Search over pressure for a target lattice parameter a of Li2TaNbO6 (R-3)

At which pressure does the lattice parameter a of Li2TaNbO6 (R-3) come to 5.197 Å, to within 0.008 Å? Calculations with CHGNet 0.3.0 in the chgnet package are used to find out. Calculations are available only at the following settings: 0, 3, 6, 9 and 12 GPa.

A first calculation at 0 GPa yields 5.245 Å. The current result is too high. Since pressure usually shortens the lattice parameters, the next run uses 6 GPa, on the side this indicates. It gives 5.156 Å.

A straight line through the last two runs reaches the target at about 3.2 GPa. The nearest available setting is 3 GPa, which gives 5.201 Å. This meets the target of 5.197 Å within the tolerance, and the search stops here.